# Selecting among crystals that contain magnesium by product of resistivity and mean free path

Calculations with PBEsol in VASP 6.6.1 are used to search 13 crystals that contain magnesium for one with a product of resistivity and mean free path of 16.8 ×10⁻¹⁶ Ω m², within 0.3 ×10⁻¹⁶ Ω m². Only one candidate is calculated at a time. The table below lists the Fermi velocity of the candidates, taken from earlier calculations.

```
candidate     structure  mean Fermi velocity (×10⁵ m/s)
Mg2AgAu         Heusler                           12.77
Li2MgTl         Heusler                           10.15
MgCuSn     half-Heusler                           10.08
Li2MgPb         Heusler                            8.69
MgCu2            P6/mmm                           10.30
Mg2Sb      antifluorite                            7.73
MgTl          CsCl type                           13.18
MgPd3            I4/mmm                            2.81
MgTaPt2          P4/mmm                            6.45
MgAuSn     half-Heusler                           10.09
Li2MgIn         Heusler                           10.14
MgIn               R-3m                           12.03
Mg2Cd      antifluorite                            9.44
```

For crystals that contain magnesium, earlier results indicate that the product of resistivity and mean free path is mostly smaller where the Fermi velocity is higher. This trend is used in choosing the next candidate.

For MgCuSn, taken first, the product of resistivity and mean free path comes out as 10.7 ×10⁻¹⁶ Ω m². This is too low, so a crystal with a lower Fermi velocity is taken next: MgPd3, whose Fermi velocity is 2.81 ×10⁵ m/s. It gives 16.9 ×10⁻¹⁶ Ω m². The search is concluded here, as this crystal gives the required value.